Selecting among crystals of space group P4/mmm that contain nickel by volume per atom

Among 13 crystals of space group P4/mmm that contain nickel, one with a volume per atom of 13.6 Å³ is wanted, to within 0.1 Å³. The volume per atom is obtained for each candidate in turn with PBE, using VASP. The table below gives the known mean atomic mass of each candidate.

```
candidate,mean atomic mass (u)
Ba2MnNiO6,48.4
TaNi2Ru,99.9
Fe4CoNi2Pt,74.3
Mn4FeNi5,56.9
HfAl3Ni12,60.2
MgAlNi6C2,42.7
Ho2Tm2HfNi15,86.3
CoNiPd2,82.6
Al3Ga2Ni5,51.4
Ni9PdPt2,85.4
CoNiSi2,43.4
VAl2Ni9,52.8
CoNiGe4,68.0
```

For crystals of space group P4/mmm that contain nickel, previous results indicate that the mean atomic mass and the volume per atom tend to rise together, a higher mean atomic mass mostly accompanying a larger volume per atom. The next candidate is chosen with this in mind.

The search starts with HfAl3Ni12, which gives 11.6 Å³. Too low, so the search moves to a higher mean atomic mass. Ho2Tm2HfNi15, at 86.3 u, yields 13.7 Å³. The search therefore ends here, after two runs, with this crystal as the answer.